## Setting the biaxial strain in the (001) plane to match a wanted volume per atom for TiSnPb2O6 (Fm-3m)

At what biaxial strain in the (001) plane does TiSnPb2O6 (Fm-3m) reach a volume per atom of 12.529 Å³, to within 0.020 Å³? To find out, we run PBEsol calculations in Quantum ESPRESSO 7.5 at several settings. The settings available for a run are -2.25, -1.5, -0.75 and 0 %, and nothing in between.

We start at 0 % and get 12.762 Å³. So far the value is too high, and stretching a crystal usually gives it more volume. That points to -1.5 % as the next setting, and it gives 12.536 Å³. The result falls within the tolerance, which completes the search.